### Matching a wanted minimum direct gap within crystals of three elements

We search 9 crystals of three elements for a minimum direct gap of 1.16 eV, within 0.10 eV. Each candidate is calculated in turn with r2SCAN+D3(BJ) in the unnamed code. The following table lists the volume per atom of the candidates. All values come from earlier calculations.

| candidate | structure | volume per atom (Å³) |
|---|---|---|
| CdTiO3 | R3c | 11.17 |
| ZrTiO4 | Pmma | 12.78 |
| ZrHfO4 | Pmmn | 11.10 |
| ScAgO2 | R-3m | 13.62 |
| LiHO | P4/nmm | 8.34 |
| WMoS4 | P-3m1 | 17.93 |
| ZnSn2O3 | P2_1/m | 17.06 |
| CeSeO | half-Heusler | 20.52 |
| AgPO3 | Fd-3m | 9.58 |

In earlier results for crystals of three elements, the volume per atom and the minimum direct gap mostly move in opposite directions. A larger volume per atom thus points to a smaller minimum direct gap. This guides the choice. The first candidate is ScAgO2. Its minimum direct gap comes out at 3.24 eV. The result is too high. We turn to a larger volume per atom and choose CeSeO (20.52 Å³). It yields 1.21 eV. This meets the target of 1.16 eV, so the search ends here.